## Which of the films with (11-20) faces has the electron affinity I need

Among 10 films with (11-20) faces, I wanted one with an electron affinity of 4.162 eV, to within 0.070 eV. The electron affinity was calculated with PBEsol in GPAW for one candidate at a time. The table below gives the band gap of each candidate, taken from earlier calculations.

| candidate | crystal structure | film | band gap (eV) |
|---|---|---|---|
| GaAs(11-20) | wurtzite | 12.0 Å | 1.10 |
| Al3AsPN(11-20) | P3m1 | 7.3 Å | 1.25 |
| LaYO3(11-20) | P3m1 | 7.6 Å | 2.94 |
| SiC(11-20) | wurtzite | 9.2 Å, H-capped | 2.68 |
| Ge2Sn(11-20) | P-3m1 | 6.3 Å, H-capped | 0.99 |
| HgCdTe2(11-20) | R3m | 9.2 Å | 0.98 |
| Mg2BrCl3(11-20) | P-6m2 | 8.6 Å | 3.13 |
| Al2PN(11-20) | R3m | 10.3 Å | 0.74 |
| MgGeN2(11-20) | R-3m | 5.9 Å | 0.85 |
| SiGe3(11-20) | P3m1 | 5.9 Å, H-capped | 1.93 |

The choice follows a trend seen earlier among films with (11-20) faces, where a larger band gap mostly goes with a smaller electron affinity.

The search starts at SiC(11-20), whose electron affinity is 2.391 eV. Too low. I moved to MgGeN2(11-20), whose band gap is smaller at 0.85 eV, and got 3.703 eV. To bring the value up I chose Al2PN(11-20), with a smaller band gap (0.74 eV). It gives 4.162 eV. This crystal fits the target within the tolerance, and I stopped the search after three runs.